Here the search is over 12 crystals that contain phosphorus for a band gap of 0.4 eV, allowing 0.1 eV. The calculations are done one at a time with PBE in GPAW. All structures used here come from an earlier relaxation with r2SCAN.

Each candidate's mean atomic mass is known beforehand and shown below.

```
candidate         mean atomic mass (u)
In7As2P5 (C2)                     79.2
Ga6Sb5P (Cm)                      88.2
CdP2 (I4_122)                     58.1
P2S5 (Fdd2)                       31.7
WP (wurtzite)                    107.4
TiP2S6 (Fdd2)                     33.6
Li2AsPS6 (Cm)                     31.2
AlGaSbP (I-4m2)                   62.4
Ta2AsPO10 (C2)                    44.8
B6Sb2P3N (P3m1)                   34.6
AlInAsP (P3m1)                    61.9
Al2B2AsP3 (Amm2)                  30.4
```

Among crystals that contain phosphorus, the earlier results show a trend: a higher mean atomic mass mostly comes with a smaller band gap. This tells us where to look.

1. Starting with AlInAsP, the calculated band gap is 0.7 eV.
2. Since the result is too high, I moved to a crystal with a higher mean atomic mass, namely AlGaSbP (62.4 u), which gives 0.4 eV.

With this result the crystal counts as a match for 0.4 eV, and no further candidates need to be checked.